# Control of the mean nearest-neighbour distance of LaIn5Ir (P4/mmm) by biaxial strain in the (001) plane

Calculations with PBEsol in GPAW 26.7.0 were used to find the biaxial strain in the (001) plane at which LaIn5Ir (P4/mmm) has a mean nearest-neighbour distance of 2.9111 Å, within 0.0010 Å. The calculations are limited to -0.8, 0, +0.8 and +1.6 %.

At 0 %, the first calculation gave 2.9032 Å. So far the result is too low. It is known that stretching a crystal usually moves its atoms apart. The search therefore moves to +1.6 %. There the value is 2.9205 Å. From the last two runs, a linear estimate puts the target at about +0.73 %. The run at the nearest setting, +0.8 %, yielded 2.9117 Å. This meets the tolerance. In total, the search required three runs.

The runs described in this section are listed below in the order of execution.

\begin{tabular}{lr}
\hline
strain (\%) & mean nearest-neighbour distance (Å) \\
\hline
0 & 2.9032 \\
1.6 & 2.9205 \\
0.8 & 2.9117 \\
\hline
\end{tabular}